# Finding the strain along [0001] under uniaxial stress that gives MgZnCdO3 (P3m1) the volume per atom we want

For MgZnCdO3 (P3m1), we look for the strain along [0001] under uniaxial stress that brings the volume per atom to 13.800 Å³, within 0.010 Å³. Each run uses revPBE+D3 in GPAW 26.7.0. The runs are limited to 0, +1.5, +3 and +4.5 %, and nothing in between.

The first run, at 0 %, gives 13.724 Å³. Right now we are too low. Here the physics helps: stretching a crystal usually gives it more volume. That points us to +3 %, which gives 13.889 Å³. A straight line through our last two results says about +1.4 %. We pick +1.5 %, the setting nearest to it, and get 13.805 Å³. We are within the tolerance now, so we can stop. In total it takes three runs.